### The band gap of V2ZnO6 (C2/m) as a function of the biaxial strain in the (010) plane

At which biaxial strain in the (010) plane does the band gap of V2ZnO6 (C2/m) come to 2.638 eV, within 0.020 eV? This question is answered here with r2SCAN calculations in VASP. Only the settings -3, -1.5, 0, +1.5 and +3 % were available for the runs.

I started with a run at 0 %, which gives 2.456 eV. The result is below the target, but with only one run it is not clear in which direction to change the setting, so I ran a second calculation at +1.5 %, giving 2.542 eV. A straight line through the last two runs reaches the target at about +3.2 %, so the next run was made at the nearest available setting, +3 %, which gives 2.627 eV. This is close enough to the target of 2.638 eV, so the search ended after three runs.

All the runs discussed so far are summarised below in the sequence in which they were performed.

```
strain (%)  band gap (eV)
0                   2.456
1.5                 2.542
3                   2.627
```